### The band gap across crystals that contain aluminium: locating a target value

Objective: one of 13 crystals that contain aluminium with a band gap of 3.182 eV, to within 0.200 eV. Method: HSE06@PBE in GPAW 26.7.0, one candidate per run. Geometries were taken from a preceding PBE relaxation. Known values of mean atomic mass for all candidates are as follows.

```
candidate    structure  mean atomic mass (u)
Al7As4P3            C2                    42
AlPbH2O2F3         P-1                    36
YAlO3               Cc                    33
Al2BN3            Immm                    18
Al6Sb2AsP3          C2                    48
Al2O3           Pna2_1                    20
Al8SbP7             Cm                    35
AlGa3As3P         Amm2                    61
Al4GaInB2P8         Pm                    35
Al4GaP5            I-4                    33
Mg4NbAlO8          I-4                    25
Al3InP4           P3m1                    40
Al5GaN6           P3m1                    24
```

Previous results for crystals that contain aluminium establish a tendency for the band gap to be smaller where the mean atomic mass is higher. The search makes use of this. For AlGa3As3P, the first candidate, the calculated band gap is 1.435 eV. The result is too low. Next is a crystal with a lower mean atomic mass: Al6Sb2AsP3, with 48 u. It gives 1.445 eV. The last value lies below the target. Moving to a lower mean atomic mass, AlPbH2O2F3 (36 u) is calculated, and 5.809 eV is obtained. A straight line through the last two results places the target at a mean atomic mass of about 43 u. The closest remaining candidate is Al7As4P3 (42 u), which gives 2.166 eV. Assuming a straight line through the last two results, the target lies at a mean atomic mass of about 40 u. Al3InP4 (40 u) is closest and yields 2.194 eV. The search ends without a match. Based on the results so far and the rule guiding the search, the sought crystal should have a mean atomic mass between 36 u and 40 u, but none of the untried candidates falls in this range. The closest result is that of Al3InP4, with 2.194 eV.